This memo tracks a search: for Ba2PdO3 (Immm), what biaxial strain in the (001) plane brings the volume per atom to 17.6 Å³ within 0.1 Å³? Each run uses PBEsol in GPAW. Keep in mind that the calculations can only be done at -1.5, 0, +1.5 and +3 %.

Starting point: 0 %, which gives 17.2 Å³. So far the result is too low. We know that stretching a crystal usually gives it more volume, so that points to +1.5 % as the next setting. It gives 17.6 Å³. The search ends here, since this is within the tolerance. Total: two runs.